The share of Ti replaced by Nb is sought at which TiH2 (fluorite) has a lattice parameter a of 4.3714 Å, within 0.0070 Å, using calculations with PBEsol in Quantum ESPRESSO. No settings other than 0, 25, 50, 75 and 100 % were accessible to the calculations.

Starting at 75 %, the result is 4.4809 Å. This is too high, and a single run does not show which way to go, so a second run is made at 100 %. It gives 4.5151 Å. The direction was wrong, so 50 %, on the other side, is tried next. It gives 4.4474 Å. The last step went the right way but not far enough, so the next run is at 25 %. It gives 4.4128 Å. The step moved toward the target without reaching it. Going further, to 0 %, gives 4.3749 Å. The search thus ends after five runs, the target of 4.3714 Å being met within the tolerance.